Which of 12 crystals of two elements reaches a Young's modulus of 285.9 GPa, to within 9.0 GPa? Candidates are calculated in turn with PBEsol in the unnamed plane-wave code.

Values of the volume per atom, known from earlier calculations, are given for each candidate in the table below.

```
candidate    structure  volume per atom (Å³)
AlN          NiAs type                 8.456
LaBi         rock salt                35.242
GaSb         rock salt                23.125
InP        zinc blende                25.388
Sn4S5             I4/m                23.818
CoCu           WC type                10.897
Al5Mo              R32                15.163
Fe5B2             C2/c                 9.235
Ta2Mo3            R-3m                16.159
LuS          rock salt                18.674
LuAl2      cubic Laves                18.821
Ta3Pt            Pm-3n                16.927
```

Earlier results for crystals of two elements show that those with a larger volume per atom mostly have a lower Young's modulus, and this guides the choice of candidates.

Calculation starts with LuAl2, whose Young's modulus comes out at 163.0 GPa.

Since the result falls short of the target, the next choice is CoCu, whose volume per atom of 10.897 Å³ is smaller. It yields 195.5 GPa.

The value is too low, which points to a smaller volume per atom. The next candidate, AlN at 8.456 Å³, gives 452.1 GPa.

Joining the last two points by a straight line gives about 10.037 Å³ as the volume per atom for the target. Among those left, Fe5B2 at 9.235 Å³ is nearest, with a result of 289.8 GPa.

This crystal is the one sought, which ends the search after four runs.